**Tuning the strain along [001] under uniaxial stress to reach a chosen uniaxial stress for HfNb2MoC4 (C2/m)**

For HfNb2MoC4 (C2/m), the question was which strain along [001] under uniaxial stress would bring the uniaxial stress to 2.99 GPa, within 0.60 GPa. Runs with vdW-DF-C09 in SIESTA 5.4.2 were made to settle it. Runs could be carried out only at -1.5, -0.75, +0.75 and +1.5 %, so the search was restricted to these settings.

The search started with a run at +1.5 %, which gave 5.99 GPa.
Given a value that was too high, and given that more stretching needs more tensile stress, the search moved to -0.75 %. The calculation returned -3.22 GPa.
The linear estimate from the last two runs was about +0.77 %. The closest setting available was +0.75 %, and it gave 3.06 GPa.
This fell within the tolerance, so the search was complete after three runs.